## A search of crystals that contain gallium for a specified Fermi velocity

The aim is to find which of 8 crystals that contain gallium has a Fermi velocity of 3.9 ×10⁵ m/s within 0.1 ×10⁵ m/s. Calculations with LDA in Quantum ESPRESSO treat the candidates one after the other. Before computing these values, we optimize the structures with r2SCAN. The table below lists the mean atomic mass, which we know in advance for all candidates.

```
candidate,structure,mean atomic mass (u)
GaAuTe2,P-3m1,130.47
GaAuS2,P-3m1,82.70
Cr2Ga,I4/mmm,57.91
MnGa2,P4/mmm,64.79
GaAuSe2,P-3m1,106.16
GaSnTe2,P4/mmm,110.91
Ca3Ga,Fm-3m,47.49
GaSb,I-4m2,95.74
```

In earlier results for crystals that contain gallium, crystals with a higher mean atomic mass mostly show a higher Fermi velocity. The search relies on this trend.

The search begins with GaAuTe2, which yields 7.2 ×10⁵ m/s. To bring the value down, we move to GaSb, which has a lower mean atomic mass (95.74 u). Its result is 11.7 ×10⁵ m/s. Against expectation, the result for GaSb is further from the target, so the mean atomic mass gives only partial guidance. We keep searching. Since the result is too high, the next candidate has a lower mean atomic mass. Ca3Ga (47.49 u) gives 3.9 ×10⁵ m/s. This crystal is therefore the one we look for, and the search ends.